Here the task is to find which biaxial strain in the (0001) plane gives ScInO3 (R3c) a density of 5.77 g/cm³, within 0.01 g/cm³, and PBEsol calculations in VASP 6.6.1 do the work. We're limited here, because the only settings available for a run are -2, -1, 0, +1 and +2 %.

We start at 0 %, which gives 5.66 g/cm³. The value so far is too low, and since stretching a crystal usually lowers its density, the next setting to try is -1 %, which gives 5.71 g/cm³. From the last two runs, a straight line suggests about -2.2 %. So -2 % is next, being the nearest we have, and it comes out at 5.77 g/cm³. So we have hit the target of 5.77 g/cm³ within the tolerance, and it took three runs in total.